Tuning the volume per atom of Ta2Co3Mo3 (Amm2) by pressure

The volume per atom of Ta2Co3Mo3 (Amm2) should come to 14.645 Å³, within 0.040 Å³. The pressure that achieves this is sought with EAM in LAMMPS. At 0, 2.5, 5, 7.5 and 10 GPa a run is possible, and at no other setting.

A first calculation at 10 GPa returns 13.863 Å³. Because pressure lowers the volume per atom, a value that is too low calls for a move toward 7.5 GPa. There the result is 14.043 Å³. The last two results, joined by a straight line, point to about -0.9 GPa. At 0 GPa, the closest setting, the value is 14.649 Å³. This lies within the tolerance. Done in three runs.

The table gives every run, in order of execution.

```json
[
  {"pressure (GPa)": 10, "volume per atom (Å³)": 13.863},
  {"pressure (GPa)": 7.5, "volume per atom (Å³)": 14.043},
  {"pressure (GPa)": 0, "volume per atom (Å³)": 14.649}
]
```